# Adjusting biaxial strain in the (001) plane to reach a target density in Ba2TaAlO6 (P4/mmm)

At which biaxial strain in the (001) plane does the density of Ba2TaAlO6 (P4/mmm) reach 7.03 g/cm³, within 0.01 g/cm³? Calculations with MACE-MPA-0 in MACE answer the question. Calculations are available only at -2, -1, 0, +1 and +2 %.

Starting at 0 %, the result is 7.18 g/cm³. So far the value is too high. It is known that stretching a crystal usually lowers its density, and this points to +2 % as the next setting. The calculation there gives 7.03 g/cm³. Since the value is now within the tolerance, no further runs are needed. The search took two runs in all.